## Which of the crystals that contain tellurium has the wanted longitudinal speed of sound

Among 16 crystals that contain tellurium, one is wanted with a longitudinal speed of sound of 2.811 km/s, give or take 0.060 km/s. The longitudinal speed of sound comes from PET-OMat-S calculations in UPET, run for one candidate at a time. Earlier calculations already give the volume per atom for every candidate, as listed here.

```
candidate        structure  volume per atom (Å³)
HgTe              wurtzite                37.023
Mn3CdTe4             P-43m                33.235
CdNiTe2                 Cm                28.840
CaScBiTe2Se2          P2/m                30.712
Ag4TeSeS4               Cm                20.285
Ta3Te5Se                Cm                25.597
Mg2ZnTe2S             P3m1                29.279
ZnHgTeSe               R3m                30.144
Al6Ag2AsP3Te4         Fmm2                26.046
NiTe             NiAs type                18.413
HgPbTeSe              P3m1                39.267
Zn2TeSe              P-4m2                26.549
InCuTeS                 Cc                26.046
Li4Al2Ga2Te5Se3         P1                27.945
NiCuTe2               R-3m                19.602
HgCdTe2                R3m                36.699
```

In earlier results for crystals that contain tellurium, the ones with a larger volume per atom mostly had a lower longitudinal speed of sound. This serves as a guide for the search.

1. The first crystal calculated is Mg2ZnTe2S. Its longitudinal speed of sound is 3.868 km/s.
2. That is above the target. Next comes HgPbTeSe, with a larger volume per atom of 39.267 Å³, and it gives 2.288 km/s.
3. From a straight line through the last two points, the target corresponds to a volume per atom of roughly 35.961 Å³. Among the remaining crystals, HgCdTe2 with 36.699 Å³ comes closest. It gives 2.822 km/s.

That is close enough to 2.811 km/s, which makes this the crystal the search was after.